Which strain along [010] under uniaxial stress gives Mo4SeS7 (Pm) the wanted band gap

At which strain along [010] under uniaxial stress does the band gap of Mo4SeS7 (Pm) reach 1.168 eV, within 0.002 eV? We answer this with GLLB-SC calculations in GPAW. The crystal structures were relaxed with PBE+D3(BJ) before these calculations. The choice of settings is limited to 0, +0.75, +1.5 and +2.25 %.

At 0 %, the first calculation yields 1.183 eV. The first result, taken at an end of the range, was too high. This leaves only one direction open. Running with +0.75 % gives 1.173 eV.

Still on the same side of the target, we go on to +1.5 %. This gives 1.165 eV. Between the neighbouring settings +0.75 % and +1.5 % the result passes the target of 1.168 eV, yet neither falls within the tolerance. The closer one is +1.5 %, at 1.165 eV. By linear interpolation the target would be reached at about +1.22 %.